Worked exercise: using HSE06@PBE in GPAW, determine the biaxial strain in the (0001) plane for which the band gap of Sn2SeS3 (P3m1) equals 1.462 eV to within 0.007 eV. It should be borne in mind that the atomic positions and cell shapes come from a prior relaxation with r2SCAN+D3(BJ). We are restricted to the settings 0, +1, +2 and +3 %, since runs are possible at these and at no others.

The opening run is made at 0 %, and it returns 1.388 eV. With the first run made at a limit of the range and its value too low, settings on only one side are left for consideration. +2 % is selected next. The result is 1.520 eV. Drawing a straight line through the two most recent results, we expect the target near +1.1 %. We therefore run at +1 %, the closest setting to hand, and obtain 1.458 eV. This is within the tolerance, so the search stops here.

Collecting the runs together in the order in which they were made gives the following table.

| strain (%) | band gap (eV) |
|---|---|
| 0 | 1.388 |
| 2 | 1.520 |
| 1 | 1.458 |